This search asks which of 11 crystals of space group C2 has a band gap of 1.698 eV, within 0.090 eV. We calculate the band gap with PBEsol in the unnamed code, one candidate at a time.

The table below shows the mean nearest-neighbour distance of each candidate, as found in earlier calculations.

| candidate | mean nearest-neighbour distance (Å) |
|---|---|
| Zn2Si2SbAs3 | 2.4103 |
| ZrTiN2 | 2.1445 |
| K2BiSbO4 | 2.1961 |
| Zn2Sn2Sb3P | 2.5078 |
| Si2SnO6 | 1.6603 |
| Zn2Si2Sb3As | 2.4781 |
| Cs2BiSbO4 | 2.2629 |
| Na2BiSbO4 | 2.1248 |
| Ag2BiSbO4 | 2.0457 |
| KInP2S7 | 2.2048 |
| Zn2Sn2SbP3 | 2.4329 |

Among crystals of space group C2, a larger mean nearest-neighbour distance mostly goes with a smaller band gap, according to earlier results. The search uses this to pick candidates. Zn2Si2Sb3As comes first and gives a band gap of 0.456 eV. The result falls short of the target. We pick K2BiSbO4, with a smaller mean nearest-neighbour distance of 2.1961 Å, and obtain 1.651 eV. With this result inside the tolerance, the search is complete.